### Search for a given effective hole mass among crystals that contain sulfur

Which of 9 crystals that contain sulfur has an effective hole mass of 0.561 mₑ, within 0.020 mₑ? Candidates are calculated one after another with LDA in CP2K. Relaxed structures served as input, obtained beforehand with PBE. The table lists the minimum direct gap for each candidate, known from earlier calculations.

```
candidate           minimum direct gap (eV)
Ge2Sn2Te3S (Cm)                         0.5
Zn6Te5S (Cm)                            0.6
ZnS (R3m)                               1.8
CdS (P6_3mc)                            0.7
InBiTeS2 (Imm2)                         1.3
MgZn4Se4S (R3m)                         1.1
Zn2Cd4Se3S3 (P3m1)                      0.3
Zn4TeSeS2 (Cm)                          0.7
MgPbSeS (R3m)                           0.9
```

In earlier results for crystals that contain sulfur, crystals whose minimum direct gap is larger mostly had a larger effective hole mass. The search follows this rule within the family.

The search opens with InBiTeS2, whose effective hole mass comes out as 1.270 mₑ.

Since the result exceeds the target, Zn2Cd4Se3S3 follows, its minimum direct gap being smaller at 0.3 eV. The result is 0.189 mₑ.

Joining the two latest results by a straight line points to a minimum direct gap of roughly 0.6 eV. Zn6Te5S, with 0.6 eV, is nearest among those left and yields 0.196 mₑ.

The value is below the target. A candidate with a larger minimum direct gap, MgZn4Se4S at 1.1 eV, gives 0.255 mₑ.

After four runs, the search ends without a match. The guiding rule and the values obtained place the minimum direct gap of the wanted crystal between 1.1 eV and 1.3 eV, yet no candidate left untried has a value in this interval. Closest was MgZn4Se4S, with 0.255 mₑ.